Which of 12 crystals that contain niobium has a formation energy of -0.634 eV/atom (tolerance 0.100 eV/atom)? Candidates are evaluated sequentially with PBEsol in VASP. For guidance, the already known mean atomic mass of the candidates is tabulated below.

\begin{tabular}{lrr}
\hline
candidate & structure & mean atomic mass (u) \\
\hline
Zr2TaNbC2N2 & Pc & 63.54 \\
TaNb2Ge6 & C222 & 89.17 \\
LaNbO4 & I4\_1/a & 49.30 \\
Ti4Nb2C3N3 & Pm & 37.94 \\
NbIrRu2 & P4/mmm & 121.82 \\
Nb15Al & Pm-3m & 88.79 \\
Sc2TaNbO8 & P1 & 40.98 \\
Na2Li2TaNb3O12 & R3 & 35.58 \\
TiNbPb2Se6 & P-3m1 & 102.90 \\
NbRe2 & CdI2 type & 155.11 \\
ZrNb3O8 & C222 & 41.49 \\
NbVO5 & Pm & 31.98 \\
\hline
\end{tabular}

The selection is guided by earlier results for crystals that contain niobium: in these, mean atomic mass and formation energy mostly increase together. Starting with NbIrRu2, the formation energy is -0.337 eV/atom. The next candidate, TiNbPb2Se6, has a lower mean atomic mass of 102.90 u, chosen because the last result was too high. Its result is -0.606 eV/atom. This crystal meets the criterion. The search ends after two runs.